**Finding a target volume per atom for LiI (rock salt) by varying the pressure**

Using r2SCAN in VASP, we calculate the volume per atom of LiI (rock salt) at several settings of the pressure, looking for the one that gives 23.7 Å³ within 0.2 Å³. Runs are available at 0, 1, 2, 3 and 4 GPa and at no other settings.

Starting at 0 GPa, the calculation returns 26.9 Å³. The result is too high, and pressure lowers the volume per atom. Following that, we choose 1 GPa for the next run and obtain 25.9 Å³.

Drawing a straight line through the last two results, we expect the target near 3.2 GPa. We run at 3 GPa, the closest setting we can use, and get 24.2 Å³. A straight line through the last two runs reaches the target at about 3.6 GPa. The nearest available setting is 4 GPa, which gives 23.6 Å³. That result is close enough to 23.7 Å³, and we can stop.

Below is the full list of runs from the steps above, kept in the order in which they were made.

\begin{tabular}{lr}
\hline
pressure (GPa) & volume per atom (Å³) \\
\hline
0 & 26.9 \\
1 & 25.9 \\
3 & 24.2 \\
4 & 23.6 \\
\hline
\end{tabular}